Calculations with PBEsol in the unnamed plane-wave code were run on one candidate at a time to find which of 12 films that contain arsenic had an ionisation energy of 5.47 eV, within 0.06 eV. For each candidate, mean nearest-neighbour distance was available from earlier calculations and is shown here.

| candidate | crystal structure | film | mean nearest-neighbour distance (Å) |
|---|---|---|---|
| Ga4SbAsP2(11-20) | R3m | 6.0 Å | 2.41 |
| CsCd4As3(11-20) | R-3m | 4.5 Å | 2.72 |
| AlGaIn2As3P(010) | Cm | 8.2 Å | 2.44 |
| Ga2AsN(11-20) | R3m | 3.6 Å | 1.99 |
| Al2InAs2P(100) | I-4m2 | 4.1 Å | 2.39 |
| GaInAs2(11-20) | P3m1 | 10.3 Å | 2.49 |
| CoAs2O6(11-20) | P-31m | 4.8 Å | 1.79 |
| Al4SbAs3(10-10) | – | 14 Å, Sb at the surface | 2.47 |
| In2AsN(11-20) | P3m1 | 7.7 Å | 2.23 |
| Ga2InAsP2(010) | Imm2 | 12.0 Å | 2.40 |
| Ba2MgAs2(100) | Cmc2_1 | 9.1 Å | 2.83 |
| GaAlAs2(11-20) | R3m | 6.0 Å | 2.44 |

For films that contain arsenic, earlier results indicated that ionisation energy mostly fell as mean nearest-neighbour distance rose, with a larger mean nearest-neighbour distance giving a lower ionisation energy. Candidates were chosen accordingly.

GaAlAs2(11-20) was calculated first and gave 5.20 eV. The result was below the target, so the next candidate had a smaller mean nearest-neighbour distance. This was Ga2InAsP2(010) (2.40 Å), which gave 5.03 eV. Contrary to the rule of thumb, Ga2InAsP2(010) moved the result away from the target. This showed that mean nearest-neighbour distance alone did not decide the outcome, and the search went on. To bring the value up toward the target, Al2InAs2P(100) was taken next for its smaller mean nearest-neighbour distance of 2.39 Å. The result was 5.30 eV. Since the last result fell short of the target, In2AsN(11-20) was tried next, as its mean nearest-neighbour distance of 2.23 Å was smaller. It gave 4.95 eV. With In2AsN(11-20), the value went the wrong way despite the rule of thumb, so mean nearest-neighbour distance was not the only factor. The search was continued. Being too low, the value called for a crystal with a smaller mean nearest-neighbour distance. Ga2AsN(11-20), at 1.99 Å, was chosen and gave 5.49 eV. The tolerance was met with this crystal, and the search ended.